Searching crystals that contain aluminium for a wanted formation energy

Using PBEsol in Quantum ESPRESSO 7.5, we calculate the formation energy of 10 crystals that contain aluminium one at a time until one comes to −3.391 eV/atom, within 0.040 eV/atom. Earlier calculations provide the volume per atom of every candidate. We collect them in the following table.

```
candidate,volume per atom (Å³)
Al3Sb2P (I-4m2),25.9
AlCo (R-3m),12.0
AlGaIn2Sb4 (Pm),31.5
Y2AlGaN4 (I-4),12.8
Al2GaIn2As5 (C2),24.8
Sc2AlGa3P6 (P31m),22.0
AlIn5As5P (Pm),26.7
Al3RhRu2 (P-3m1),13.1
YAlO3 (Imma),10.1
Al3NiAg (P3m1),15.3
```

For crystals that contain aluminium, earlier results suggest that the formation energy is mostly higher where the volume per atom is larger. We let this guide the search.

1. Starting with AlGaIn2Sb4, we get −0.083 eV/atom.
2. The result is above the target, so we pick a crystal with a smaller volume per atom. YAlO3, at 10.1 Å³, gives −3.416 eV/atom.

So this is the crystal in question, and no further candidates need to be checked.